Using MACE-MPA-0 in MACE 0.3.16, I searched 8 crystals of space group P4mm for a density of 8.120 g/cm³, within 0.300 g/cm³, one calculation at a time. I started from the known mean atomic mass of each candidate:

| candidate | mean atomic mass (u) |
|---|---|
| Mn2Cu2SbAs | 72 |
| NaTi2BiO6 | 42 |
| Ta3SbS10 | 70 |
| NaTi2PC | 32 |
| ZrTaZnPd | 111 |
| Al5Ni3CuRu | 48 |
| TiAlCoPt | 82 |
| Fe2Co3Ni3 | 58 |

For crystals of space group P4mm, earlier results show a clear tendency: a higher mean atomic mass mostly comes with a higher density. I let this guide the choice.

1. First up is NaTi2BiO6, with a density of 5.188 g/cm³.
2. The result is below the target, so I picked Mn2Cu2SbAs, whose mean atomic mass is higher at 72 u. It gives 7.450 g/cm³.
3. A straight line through the last two results puts the target at a mean atomic mass of about 81 u. Of the remaining candidates, TiAlCoPt comes nearest (82 u), and it gives 9.835 g/cm³.

The window I ended up with runs from 72 u to 82 u. That is where the mean atomic mass of the crystal I wanted ought to fall, given the rule I followed and the numbers from three runs. But none of the candidates I had yet to try has a mean atomic mass inside it. The closest was Mn2Cu2SbAs, at 7.450 g/cm³.